Which of these 9 crystals of space group P4/mmm has a maximum zone-centre phonon frequency without LO shift of 251 cm⁻¹, to within 20 cm⁻¹? To find out, we calculate the maximum zone-centre phonon frequency without LO shift for one candidate at a time, using PBEsol in the unnamed code.

The table below lists the mean atomic mass of each candidate, which is already known:

```
candidate	mean atomic mass (u)
Ba2NbGaO6	53.3
AlInPt6	164.0
Ba2HfTiO6	59.7
TaIr	186.6
Al2SbAs	62.7
Al3RhIr2	94.7
GdBi2ClO4	84.3
K2TaNbO6	44.8
AlInAu6	165.5
```

Earlier results for crystals of space group P4/mmm show that those with a higher mean atomic mass mostly have a lower maximum zone-centre phonon frequency without LO shift. We can use this to guide our choice among the candidates.

The first candidate is Ba2HfTiO6. Its maximum zone-centre phonon frequency without LO shift comes out as 708 cm⁻¹. The result is above the target. Moving to a higher mean atomic mass leads to AlInPt6, whose mean atomic mass is 164.0 u. The calculation gives 252 cm⁻¹. That is within the tolerance, which means we have found the crystal we wanted.